Among 14 crystals that contain tungsten, the aim is to find one whose density of states near the Fermi level is 0.96 states/eV per atom, within 0.02 states/eV per atom. Each candidate is calculated in turn with r2SCAN using VASP 6.6.1. For each candidate, the volume per atom is already known from earlier calculations:

| candidate | structure | volume per atom (Å³) |
|---|---|---|
| MgW2 | cubic Laves | 18.0 |
| TaNbWC3 | P3m1 | 10.9 |
| Pt2WMo | Pm | 15.3 |
| NbW | Fd-3m | 16.8 |
| CoW | CsCl type | 13.5 |
| Sr2WO4 | I4/mmm | 14.2 |
| NbWC2 | Pmm2 | 11.0 |
| TaW3C2N2 | Cm | 10.5 |
| KWN2F | P4/mmm | 13.2 |
| Pd7W | Fm-3m | 14.9 |
| TiNbW2Si4 | Pmm2 | 14.9 |
| HfTa2W2C5 | C2/m | 11.1 |
| W3MoN4 | P3m1 | 11.8 |
| WMo3 | C2/m | 15.8 |

The choice is guided by a trend seen in earlier results for crystals that contain tungsten: those with a larger volume per atom mostly show a higher density of states near the Fermi level.

The search starts with KWN2F, whose density of states near the Fermi level comes out as 0.29 states/eV per atom.

The value falls short of the target. Next is MgW2, which has a larger volume per atom (18.0 Å³), and it gives 0.95 states/eV per atom.

Since the value is within the tolerance, this crystal is the answer, and no further crystals need to be checked.